The task is to find, among 12 crystals that contain aluminium, a crystal whose shear modulus is 109.3 GPa, to within 3.0 GPa. Each candidate is calculated in turn with PBEsol in VASP. The following table shows the formation energy of the candidates, as found in earlier calculations.

```
candidate      structure  formation energy (eV/atom)
SrAl2As2        P6_3/mmc                      −0.650
Al3CoNiRu           P3m1                      −0.655
MnAl2             P4/mmm                      −0.182
Al4CoPtRu2        P4/mmm                      −0.758
AlGaAu      half-Heusler                      −0.351
Al2GaInSb4          Pmm2                      −0.095
TiAl2               Cmmm                      −0.439
Ta3AlRu2          P4/mmm                      −0.231
Ti2AlCu           P4/mmm                      −0.244
LuAlN2            P4/mmm                      −1.405
AlGaIn2O6          P-6m2                      −2.101
Al6AsP5               Cm                      −0.549
```

Earlier results for crystals that contain aluminium show that those with a higher formation energy mostly have a lower shear modulus, and this guides the choice of candidates.

We begin with AlGaAu. Its shear modulus comes out as 28.9 GPa. Below the target: a lower formation energy is needed, and LuAlN2, at −1.405 eV/atom, gives 165.5 GPa. A straight line through the last two results puts the target at a formation energy of about −0.971 eV/atom. Of the remaining candidates, Al4CoPtRu2 comes nearest, with −0.758 eV/atom, and gives 110.3 GPa. This matches the target within the tolerance, so this crystal is the one we were looking for.